This entry records the search for a crystal, among 10 crystals that contain mercury, with a maximum zone-centre phonon frequency without LO shift of 122 cm⁻¹, within 7 cm⁻¹. The maximum zone-centre phonon frequency without LO shift is calculated with PBE in GPAW, one candidate at a time.

Each candidate is listed below with its previously known mean atomic mass.

| candidate | mean atomic mass (u) |
|---|---|
| ZnCdHgS3 (P3m1) | 79 |
| CdHgTeSe (P3m1) | 130 |
| MgHgS2 (P3m1) | 72 |
| Hg2Pt (antifluorite) | 199 |
| HgPbTe2 (R3m) | 166 |
| HgSe2 (Pa-3) | 120 |
| HgCdSe2 (R3m) | 118 |
| MgHgSe2 (P3m1) | 96 |
| CuAuHgI4 (P222) | 138 |
| ZnHgS2 (R3m) | 83 |

Previous results for crystals that contain mercury suggest that the maximum zone-centre phonon frequency without LO shift is mostly lower when the mean atomic mass is higher, and the candidates are chosen accordingly.

The first candidate is Hg2Pt, whose maximum zone-centre phonon frequency without LO shift comes out as 104 cm⁻¹. Too low. The search turns to HgPbTe2, whose mean atomic mass of 166 u is lower, and finds 122 cm⁻¹. This lies within the tolerance around the target of 122 cm⁻¹, so this crystal is the one sought. The search required two runs.